**Adjusting biaxial strain in the (0001) plane to reach a target volume per atom in Ti3Ga (P6_3/mmc)**

The question is at which biaxial strain in the (0001) plane the volume per atom of Ti3Ga (P6_3/mmc) reaches 16.029 Å³, within 0.030 Å³. Calculations with PBEsol in the unnamed plane-wave code are used to answer it. The accessible settings are limited to -1.5, -0.75, 0, +0.75 and +1.5 %, and the answer is therefore confined to these values.

A first calculation was made at 0 %. It gave 15.712 Å³. The present result is too low, and because stretching a crystal usually gives it more volume, the appropriate side of the range is clear. The next run, at +1.5 %, returned 16.036 Å³.

With 16.036 Å³ at +1.5 %, the target of 16.029 Å³ is met. The search is complete after two runs. For a result of exactly 16.029 Å³, interpolation between the runs indicates about +1.468 %.